To establish the biaxial strain in the (001) plane at which the mean nearest-neighbour distance of Sc2HfGeO7 (Cm) equaled 1.8728 Å to within 0.0005 Å, a series of r2SCAN calculations was run in VASP. Only the settings -1, 0, +1 and +2 % were available for the calculations.

At 0 %, the initial run resulted in 1.8762 Å. The value obtained so far was too high. Since stretching a crystal usually moves its atoms apart, the search moved to −1 %, which gave 1.8729 Å. The search concluded at −1 %, where the result of 1.8729 Å met the target, after two runs.